**Screening crystals that contain gallium for a given shear modulus**

Which of 14 crystals that contain gallium has a shear modulus of 63.29 GPa, within 4.00 GPa? The shear modulus is calculated with SevenNet-0 in SevenNet, one candidate at a time. Earlier calculations provide the formation energy for each candidate, as listed in the table.

```
candidate,structure,formation energy (eV/atom)
Al3Ga2P4N,Cm,-0.5306
Al2GaAs3,P3m1,-0.4514
Al3GaIn6P10,C2,-0.3516
Ga4As3P,Amm2,-0.3670
Li6Ga5Cd,P3m1,-0.3110
AlGa2AsP2,Cm,-0.4775
GaB3Sb2As2,P3m1,0.1528
ZnGa4CdO8,C2/m,-1.6437
Al2Ga5Sb4P3,R3m,-0.2465
GaCuO2,R3m,-1.0884
ZnAlGaSe4,I-4,-0.7493
Sc6GaInN8,C2/m,-1.4585
Sc3GaN4,P4/mmm,-1.4970
GaIn3Sb4,P-43m,-0.1186
```

In earlier results for crystals that contain gallium, the formation energy and the shear modulus mostly move in opposite directions. A higher formation energy thus points to a lower shear modulus. This guides the choice.

Ga4As3P is calculated first. It gives 28.54 GPa.

The value falls short of the target. A lower formation energy is called for. GaCuO2 has −1.0884 eV/atom and gives 21.35 GPa.

The result for GaCuO2 moved away from the target. This goes against the rule of thumb. So the formation energy is not all that counts. The search goes on. Since the result is too low, ZnGa4CdO8 comes next. Its formation energy of −1.6437 eV/atom is lower. The calculation gives 61.55 GPa.

This is the crystal that was sought.